We search 9 crystals that contain zirconium for one with a volume per atom of 16.11 Å³ to within 0.60 Å³, running r2SCAN+rVV10 calculations in VASP 6.6.1 one candidate at a time. Below, each candidate is listed with its mean atomic mass, which we already know.

| candidate | structure | mean atomic mass (u) |
|---|---|---|
| Zr2TeS3 | P3m1 | 67.7 |
| Zr3TaN4 | R-3m | 63.8 |
| ZrPd2Si2 | I4/mmm | 72.0 |
| ZrCrCN | R3m | 42.3 |
| ZrMoTe2S2 | P-6m2 | 84.4 |
| ZrSe2 | CdI2 type | 83.1 |
| ZrPtSe4 | P-3m1 | 100.4 |
| ZrTiNbN3 | P3m1 | 45.7 |
| ZrTiPb2O6 | Fm-3m | 64.9 |

Earlier results for crystals that contain zirconium show that those with a higher mean atomic mass mostly have a larger volume per atom. We use this to guide the choice.

Our first calculation is for ZrMoTe2S2, and it gives a volume per atom of 22.63 Å³.

Too high. We move to ZrTiPb2O6, whose mean atomic mass is lower at 64.9 u, and get 13.06 Å³.

A linear estimate from the last two results points to a mean atomic mass near 71.1 u. Among those left, ZrPd2Si2 is closest with 72.0 u, and its result is 15.72 Å³.

That meets the target of 16.11 Å³, and this crystal is the one we were after.